**Finding the pressure at which Nb (bcc) reaches a chosen volume per atom**

Problem: at which pressure does the volume per atom of Nb (bcc) reach 17.93 Å³, within 0.03 Å³? We answer this with SevenNet-l3i5 calculations in SevenNet. Calculations are available only at the following settings: 0, 2, 4 and 6 GPa.

A first calculation at 0 GPa returns 18.31 Å³.

The value so far is too high. Because pressure lowers the volume per atom, the next setting should lie on the side this indicates, so we try 4 GPa. It gives 17.92 Å³.

We have reached the target of 17.93 Å³ within the tolerance, so we stop.

For exactly 17.93 Å³, interpolation between the runs gives about 3.90 GPa.